# The bulk modulus of crystals of space group P6_3mc: a screening for a target value

Which of 12 crystals of space group P6_3mc has a bulk modulus of 62.9 GPa, within 5.0 GPa? Calculations with PET-OMat-S+D3(BJ) in UPET 0.3.1 are run for one candidate at a time. The mean nearest-neighbour distance of every candidate is known from earlier calculations. The following table collects these values.

| candidate | mean nearest-neighbour distance (Å) |
|---|---|
| In2SbI | 2.92 |
| Ga2InSb3 | 2.69 |
| AlSe | 2.46 |
| Ga2TeSe | 2.52 |
| Al2SeS | 2.38 |
| GeSeS | 2.48 |
| GaInSe2 | 2.58 |
| ZnPbTe2 | 2.76 |
| TaGaC2 | 2.03 |
| GaSe | 2.46 |
| TiSiC2 | 1.91 |
| VInC2 | 1.95 |

For crystals of space group P6_3mc, the bulk modulus has mostly decreased as the mean nearest-neighbour distance increased in earlier results. The choice of the next candidate follows this pattern.

AlSe is calculated first. The result is 28.5 GPa.

The result is below the target. Moving to a smaller mean nearest-neighbour distance leads to Al2SeS, whose mean nearest-neighbour distance is 2.38 Å. The calculation gives 32.9 GPa.

The target lies above this value. The next crystal should have a smaller mean nearest-neighbour distance, and TaGaC2, at 2.03 Å, is chosen. Its result is 158.8 GPa.

The search ends without a match. The results so far and the rule that guided the search put the mean nearest-neighbour distance of the wanted crystal between 2.03 Å and 2.38 Å. None of the untried candidates falls in that range. The closest result was that of Al2SeS, at 32.9 GPa.